Which of these 10 crystals of space group P6_3/mmc has a minimum direct gap of 2.616 eV, within 0.090 eV? I calculated the minimum direct gap one candidate at a time with LDA in VASP. Here is the mean nearest-neighbour distance for each candidate, taken from earlier calculations.

| candidate | mean nearest-neighbour distance (Å) |
|---|---|
| SrO | 2.43 |
| LiGaO2 | 1.81 |
| LiAlO2 | 1.78 |
| ScAuO2 | 2.03 |
| Zn2AlInO5 | 1.93 |
| LuAuO2 | 2.05 |
| LiScO2 | 1.83 |
| LiInO2 | 1.86 |
| K3Sb | 3.44 |
| AlCuO2 | 1.85 |

Guide for the choice: in earlier results for crystals of space group P6_3/mmc, those with a larger mean nearest-neighbour distance mostly have a smaller minimum direct gap.

Starting with K3Sb, the calculated minimum direct gap is 0.492 eV.

The result is below the target, so the next candidate should have a smaller mean nearest-neighbour distance. SrO has 2.43 Å and comes out at 2.595 eV.

So this crystal is the one, and no further candidates need checking.